Selection of crystals of two elements by minimum direct gap

Starting from 12 crystals of two elements, candidates were calculated one by one with B3LYP in VASP to find one with a minimum direct gap of 5.51 eV, within 0.30 eV. The structures used here had first been relaxed with PBEsol. The following table lists the mean atomic mass of each candidate, which was known before any calculation.

```
candidate           mean atomic mass (u)
GaSb (zinc blende)                 95.74
Al2O3 (R-3)                        20.39
BN (zinc blende)                   12.41
BAs (wurtzite)                     42.87
TiO2 (fluorite)                    26.62
TiO2 (P3_121)                      26.62
MgF2 (rutile)                      20.77
MgS (rock salt)                    28.18
Sc2O3 (R-3c)                       27.58
Sb2Se5 (P2_1/c)                    91.20
SiO2 (I4_1/amd)                    20.03
HfO2 (P3_121)                      70.16
```

For crystals of two elements, earlier results indicated that the minimum direct gap is mostly smaller where the mean atomic mass is higher. This was used to pick candidates.

First, BN was calculated, giving 10.97 eV.

This was too high, so a crystal with a higher mean atomic mass came next: BAs, with a mean atomic mass of 42.87 u. It gave 3.55 eV.

From the last two results, a straight line pointed to a mean atomic mass of about 34.82 u. The remaining crystal closest to this was MgS, with 28.18 u. Its result was 5.45 eV.

The search ended here, since this crystal was the one being looked for.